### Effect of share of In replaced by Sc on the band gap of In2Si2O7 (C2/m)

Sought here is the share of In replaced by Sc at which In2Si2O7 (C2/m) attains a band gap of 4.0 eV, within 0.1 eV, as calculated with PBEsol in VASP. For this search, the permitted settings are 0, 25, 50, 75 and 100 % and no others.

With the first setting, 0 %, the value is 2.8 eV. Because the opening run already used the outermost setting and came out too low, the search could move in one direction only. The next run used 50 %, with the result 3.6 eV. From a linear estimate through the last two runs, the target lies at about 75 %. The closest setting, 75 %, gives 4.0 eV. That is close enough to 4.0 eV, so the search stops after three runs.